Finding the strain along [100] under uniaxial stress that gives KNbO3 (Amm2) the minimum direct gap we want

The question here is at which strain along [100] under uniaxial stress the minimum direct gap of KNbO3 (Amm2) reaches 4.809 eV, within 0.040 eV. We'll answer it with G0W0@LDA calculations in ABINIT. All structures had already been relaxed with PBE before these calculations. The runs are limited to -2, -1, 0, +1 and +2 %, with nothing in between.

Our first run is at 0 %, and it comes out at 4.648 eV.

We're under the target. To see which way things go, we try -1 %, and that gives 4.829 eV. That's within the tolerance of the target, so we can stop here.